We wanted to find the share of Hf replaced by Zr at which Hf3N4 (I-43d) had a lattice parameter a of 7.6013 Å, give or take 0.0040 Å. For that we ran PBE in SIESTA 5.4.2. Only the settings 0, 16.7, 66.7, 83.3 and 100 % are admissible for the calculations.

We opened with a run at 66.7 %. It returned 7.6345 Å. The value so far was too high. One point could not tell us the direction, so a second run at 0 % was needed, and it gave 7.5885 Å. From the last two runs, a linear estimate gave about 19 %. We could not run exactly there, so we took 16.7 % and got 7.6002 Å. That was within the tolerance, so we stopped there.